To find which of 12 crystals of space group P-43m that contain arsenic reached an entropy at 298 K of 27.8 J/(K·mol of atoms), within 0.3 J/(K·mol of atoms), candidates were calculated singly with PET-OMAD-S in UPET. Previous calculations supplied the starting point, namely the volume per atom of each candidate, listed here.

```
candidate	volume per atom (Å³)
Ga4As3N	19.4
Al4As3P	22.2
In4AsP3	26.1
Al4SbAs3	24.4
GaAl3As4	22.9
Li4Zn4As3P	16.5
GaB3As4	15.7
Li4Zn3CdAs4	17.7
In4SbAs3	29.8
Ga3AlAs4	22.8
Li4Mg3ZnAs4	18.8
Al4Sb3As	27.5
```

The choice of candidates drew on a pattern seen earlier in crystals of space group P-43m that contain arsenic: where the volume per atom was larger, the entropy at 298 K was mostly higher as well.

1. The search began with Al4SbAs3, which gave 29.4 J/(K·mol of atoms).
2. The value was too high, pointing to a smaller volume per atom. The next candidate, Ga3AlAs4 with 22.8 Å³, gave 32.4 J/(K·mol of atoms).
3. The result for Ga3AlAs4 moved away from the target, against the rule of thumb, so the volume per atom was not all that counted. The search went on. With the result too high, the next pick was Li4Mg3ZnAs4, whose volume per atom was smaller at 18.8 Å³. It gave 27.9 J/(K·mol of atoms).

The search stopped at Li4Mg3ZnAs4, whose value of 27.9 J/(K·mol of atoms) met the target. It had taken three runs.